**Screening crystals that contain cobalt for a specified mean nearest-neighbour distance**

Sought: one of 10 crystals that contain cobalt with a mean nearest-neighbour distance of 1.997 Å, within 0.020 Å. Candidates are calculated one at a time with PBEsol in VASP. For all candidates the mean atomic mass is known and listed below.

| candidate | structure | mean atomic mass (u) |
|---|---|---|
| Co2AgIr | P4/mmm | 104.49 |
| Co3Pd2 | P-3m1 | 77.93 |
| VCo2N3 | P-3m1 | 35.14 |
| CoRh | Pm | 80.92 |
| CoO | R3m | 37.47 |
| ZrCoSiGe | Pm | 62.72 |
| Al6Co2CuPt3 | Pmm2 | 77.38 |
| TiCoCuPt | Pmmm | 91.36 |
| Ti3Co2Pt2Si | Pm | 84.96 |
| Ti3Al2Co2 | C2/m | 45.06 |

The choice is guided by earlier results for crystals that contain cobalt: a higher mean atomic mass usually comes with a larger mean nearest-neighbour distance.

For Ti3Al2Co2, the first candidate, the mean nearest-neighbour distance is 2.503 Å.

Too high. Next is a crystal with a lower mean atomic mass: VCo2N3, at 35.14 u. It gives 1.983 Å.

The result is within the tolerance. This crystal is the one sought, found after two runs.